### Searching crystals that contain nitrogen for a target minimum direct gap

Using PBE+rVV10L in VASP 6.6.1, the minimum direct gap was computed candidate by candidate to find, among 16 crystals that contain nitrogen, one at 4.4 eV within 0.2 eV. The mean nearest-neighbour distance of each candidate, known from earlier calculations, is listed below.

| candidate | structure | mean nearest-neighbour distance (Å) |
|---|---|---|
| Y2AlN3 | P-3m1 | 2.2960 |
| GaN | wurtzite | 1.9614 |
| Hf2N2O | Cmc2_1 | 1.9826 |
| BN | Fmm2 | 1.4498 |
| Si5GeN8 | F-43m | 1.8434 |
| LuTaN2F2 | P-4m2 | 2.0678 |
| KMgScN2 | P-4m2 | 2.3100 |
| BN | NiAs type | 1.7568 |
| Sc2InN3 | P-3m1 | 2.2668 |
| Ge3N4 | I-43d | 1.8598 |
| Sn3N4 | I-43d | 2.0749 |
| Zn2IN | P3m1 | 2.1578 |
| HfSi5N8 | I-4 | 1.7643 |
| GaN | zinc blende | 1.9636 |
| SrZn2N2 | P-3m1 | 2.2458 |
| AlN | rock salt | 2.0317 |

For crystals that contain nitrogen, earlier results indicated that the minimum direct gap was mostly smaller when the mean nearest-neighbour distance was larger. The choice of candidates followed this trend.

The calculation for Y2AlN3, the first candidate, yielded 1.5 eV. The result fell short of the target, so a candidate with a smaller mean nearest-neighbour distance was calculated next. For Ge3N4, with 1.8598 Å, the result was 1.7 eV. This result was too low, so a crystal with a smaller mean nearest-neighbour distance was taken next: BN (Fmm2), with 1.4498 Å, gave 4.5 eV. The result met the target of 4.4 eV within the tolerance, and this crystal was taken as the one sought.